Calculations with PBEsol, carried out in GPAW, are used to find the pressure that brings the density of PbS (rock salt) to 8.13 g/cm³, within 0.02 g/cm³. The data cover the settings 0, 1, 2 and 3 GPa and no others.

At 1 GPa, the starting point, the result is 7.89 g/cm³. So far the result is too low, and pressure raises the density. The search therefore moves to 2 GPa, which gives 8.01 g/cm³. On a straight line through the previous two results the target falls at about 3.0 GPa. Running at 3 GPa, the nearest setting, gives 8.13 g/cm³. At 3 GPa, with 8.13 g/cm³, the target of 8.13 g/cm³ is met. The search took three runs.

For reference, the runs appear here in the order in which they were made.

```
pressure (GPa)  density (g/cm³)
1                          7.89
2                          8.01
3                          8.13
```